Which pressure gives MgAlNi6C2 (P4/mmm) a lattice parameter c of 7.5424 Å within 0.0090 Å? Calculations with PBE in Quantum ESPRESSO answer this. Only 0, 5, 10 and 15 GPa can be used as settings for the runs.

The search begins at 0 GPa, with a result of 7.6084 Å. The search moves to 10 GPa, because the value is too high and pressure usually shortens the lattice parameters. The result there is 7.4897 Å.

By a linear estimate, the target lies at about 5.6 GPa. The next run uses 5 GPa, the nearest available, and gives 7.5451 Å. This meets the target: at 5 GPa the value is 7.5451 Å, after three runs.